The task is to find which of 12 crystals that contain rhenium has a density of 7.7 g/cm³, to within 0.1 g/cm³. The density is calculated for one candidate at a time with PBE+D3(BJ) in GPAW.

The following table gives the known mean atomic mass for every candidate.

```
candidate,structure,mean atomic mass (u)
ReMo3S8,P-6m2,60.88
ReSnSe3S,P3m1,95.65
ReW3Se8,P-6m2,114.12
Ti3ReSe4S4,P-6m2,64.49
ReMo2SnS8,P3m1,62.78
VReS4,P-3m1,60.90
ReMo3Se2S6,P3m1,68.70
ReWMo2Se8,Pmm2,99.48
ZrReMo2S8,P3m1,60.48
Ta2ReWS8,Pmm2,82.37
Re2W2Se3S5,P3m1,94.78
ReSn3S8,P-6m2,66.57
```

Among crystals that contain rhenium, a higher mean atomic mass has generally gone with a higher density in earlier results, and the search is steered accordingly. First candidate: ReMo2SnS8, giving a density of 5.7 g/cm³. This is below the target, so a crystal with a higher mean atomic mass was chosen next: Re2W2Se3S5, whose mean atomic mass is 94.78 u. It gives 8.6 g/cm³. From the last two results, a linear estimate puts the target at a mean atomic mass of roughly 84.85 u. Among those left, Ta2ReWS8 is nearest with 82.37 u. It yielded 7.7 g/cm³. The result lies within tolerance of the target of 7.7 g/cm³, so the search closes with this crystal.